A target density among crystals of two elements

Target: a density of 5.659 g/cm³, within 0.200 g/cm³, among 9 crystals of two elements. Candidates are computed one by one using optB86b-vdW in VASP 6.6.1. The mean atomic mass is already known for all candidates:

<table>
<tr><th>candidate</th><th>structure</th><th>mean atomic mass (u)</th></tr>
<tr><td>Li2Sn</td><td>antifluorite</td><td>44.2</td></tr>
<tr><td>InSe</td><td>P-6m2</td><td>96.9</td></tr>
<tr><td>Rh2Sb</td><td>antifluorite</td><td>109.2</td></tr>
<tr><td>AlCu</td><td>CsCl type</td><td>45.3</td></tr>
<tr><td>SiC2</td><td>P-3m1</td><td>17.4</td></tr>
<tr><td>SiC</td><td>P6_3/mmc</td><td>20.0</td></tr>
<tr><td>SiPb</td><td>NiAs type</td><td>117.6</td></tr>
<tr><td>Mg3Bi2</td><td>P-3m1</td><td>98.2</td></tr>
<tr><td>Na3Bi</td><td>P6_3/mmc</td><td>69.5</td></tr>
</table>

Earlier results show that, for crystals of two elements, the density is mostly higher when the mean atomic mass is higher. This guides which candidate comes next. The first candidate is Rh2Sb, with a density of 10.050 g/cm³. Above the target, hence Li2Sn next, whose mean atomic mass of 44.2 u is lower. Result: 3.137 g/cm³. From a straight line through the last two points, the mean atomic mass should be near 67.9 u. We choose Na3Bi, with 69.5 u, and obtain 3.765 g/cm³. Too low. Next is Mg3Bi2, with the higher mean atomic mass of 98.2 u, giving 5.794 g/cm³. That is within tolerance. This crystal is the one looked for, and the search ends.